We seek the thickness of a film with (11-20) faces at which Si3C (R3m) attains a mean nearest-neighbour distance of 1.9834 Å to within 0.0010 Å, determining it through PET-MAD-S 1.6 calculations in UPET 0.3.1. Only the settings 4.9, 6.6, 8.2 and 9.9 Å are accessible to the calculations, which restricts the comparison to these points.

A calculation at 4.9 Å provides the starting value of 1.9648 Å.

A value that is too low at the very end of the range leaves only the settings on one side to be tried, and the search accordingly moved to 8.2 Å, where the result was 1.9838 Å. As this result falls within the tolerance around the target of 1.9834 Å, the search stopped at this point.